### Crystals that contain magnesium: matching a target volume per atom

Target: a volume per atom of 24.34 Å³, within 0.60 Å³. The candidates are 11 crystals that contain magnesium. Their volume per atom is calculated one by one with PBE+U in VASP 6.6.1. The mean atomic mass needs no calculation here. The known values are listed below.

| candidate | mean atomic mass (u) |
|---|---|
| MgTi2CrO6 (P1) | 27 |
| MgTiCrO5 (P-1) | 26 |
| EuMgNi (P2_13) | 78 |
| MgMn5O8 (C2) | 30 |
| MgMnSiO4 (Pnma) | 24 |
| MgZnCrO4 (P4_322) | 29 |
| GdMg4Zn2Al6 (Immm) | 42 |
| Mg2Mn3O8 (Pmn2_1) | 26 |
| SrMgCr4O8 (Imm2) | 32 |
| Mg2V2CoO8 (Cmce) | 26 |
| MgCo5F12 (Cmmm) | 30 |

The candidates are crystals that contain magnesium. For such crystals that contain magnesium, earlier results link a higher mean atomic mass with a larger volume per atom in most cases. The choice relies on this link.

A first calculation for Mg2V2CoO8 gives 11.46 Å³. The result is too low. Next comes EuMgNi, with a higher mean atomic mass of 78 u. Its value is 25.14 Å³. This lies above the target. The search moves to a lower mean atomic mass. The candidate is SrMgCr4O8 (32 u), and it gives 13.91 Å³. The result is below the target. So a crystal with a higher mean atomic mass comes next: GdMg4Zn2Al6, at 42 u. It yields 19.82 Å³. After four runs, the search stops. The wanted crystal should have a mean atomic mass from 42 u to 78 u. That follows from the results and the rule used so far. No candidate left to try lies in this interval. The closest result is that of EuMgNi, with 25.14 Å³.